# Searching titanium vacancies for a wanted defect formation energy

We search 8 titanium vacancies for a defect formation energy of 2.42 eV. The tolerance is 0.50 eV. Candidates are calculated one at a time with MACE-MPA-0 in MACE.

The outward shift of the neighbours of every candidate is known from earlier calculations. Here they are.

| candidate | crystal structure | defect | mean outward shift of neighbours (Å) |
|---|---|---|---|
| Ti3Mn8Al | P3m1 | Ti vacancy (next to 1 Al, 12 Mn and 3 Ti), cell of 35 atoms | 0.000 |
| Ti4Al2WC3 | R3m | Ti vacancy (site 3 of 4), cell of 39 atoms | 0.071 |
| HfTi2GeO8 | Cmm2 | Ti vacancy (site 2 of 2), cell of 23 atoms | 0.156 |
| SrTiO3 | I4/mcm | Ti vacancy, cell of 39 atoms | 0.089 |
| TiTaSi4 | Amm2 | Ti vacancy, cell of 29 atoms | -0.100 |
| Ti3MoSi4 | Pm | Ti vacancy (site 1 of 3), cell of 31 atoms | -0.104 |
| Ti4CN3 | Cmmm | Ti vacancy (next to 1 C and 5 N), cell of 31 atoms | 0.068 |
| Ti2NiPtSi2 | Pmc2_1 | Ti vacancy (next to 4 Ni, 2 Pt, 5 Si and 4 Ti), cell of 23 atoms | -0.029 |

The trend holds within titanium vacancies. Earlier results link a larger outward shift of the neighbours to a higher defect formation energy in most cases. So the outward shift of the neighbours guides the choice.

The search begins with the Ti vacancy in Ti4CN3, which gives 4.41 eV.

Above the target, so we move to a smaller outward shift of the neighbours. The Ti vacancy in Ti3Mn8Al (0.000 Å) yields 3.91 eV.

The last result is too high. So the next candidate has a smaller outward shift of the neighbours: the Ti vacancy in Ti2NiPtSi2, at -0.029 Å. It gives 2.92 eV.

The target was 2.42 eV. This crystal meets it, so the search stops here.